# Looking through crystals that contain tellurium for a crystal of the right elastic constant C11

Here the search is over 12 crystals that contain tellurium for an elastic constant C11 of 90.0 GPa, allowing 2.0 GPa. The calculations are done one at a time with PET-MAD-S 1.6+D3(BJ) in UPET. For each candidate we already have the volume per atom from earlier calculations:

| candidate | volume per atom (Å³) |
|---|---|
| Bi2TeSeS (R3m) | 29.442 |
| ZnCd4Te4Se (I-4m2) | 31.895 |
| HgTe (wurtzite) | 34.925 |
| Mg5Te4S (I-4m2) | 30.608 |
| PTeI (P3m1) | 29.621 |
| AlCuTeS (P-4) | 22.161 |
| Mo2TeSe2S (R3m) | 20.969 |
| Zn4Te3Se (R3m) | 26.543 |
| AgInTe2 (I-42d) | 33.408 |
| BiSbTe3 (R3m) | 33.923 |
| Ga4TeSeS2 (P3m1) | 24.162 |
| GaIn3TeSe3 (P3m1) | 29.421 |

Among crystals that contain tellurium, the earlier results show a trend: a larger volume per atom mostly comes with a lower elastic constant C11. This tells us where to look.

For the first calculation I took BiSbTe3. The result is 56.8 GPa.

Too low, so the next choice is GaIn3TeSe3, whose volume per atom is smaller at 29.421 Å³. The result is 69.1 GPa.

Drawing a straight line through the last two points, the target corresponds to a volume per atom near 21.771 Å³. The nearest remaining crystal is AlCuTeS (22.161 Å³), which gives 90.4 GPa.

With 90.4 GPa, AlCuTeS is within tolerance, and the search stops after three runs.